Here is how I found the biaxial strain in the (001) plane at which Ba2TiSnO6 (Fm-3m) has a band gap of 5.24 eV, to within 0.02 eV. All runs were done with PBE0 in VASP 6.6.1. The geometries come from an earlier relaxation with PBEsol, not from these calculations. Runs are possible only at -0.8, 0, +0.8 and +1.6 %, so that is the set of settings to choose from.

The first run, at 0 %, gave 5.35 eV. This was above the target, but with only one run I could not tell which direction to take, so I tried +1.6 % next and got 5.12 eV. The last two runs, joined by a straight line, point to about +0.77 %. I ran the nearest setting available, +0.8 %, which came out at 5.23 eV. Since this lies within the tolerance, the search was complete after three runs.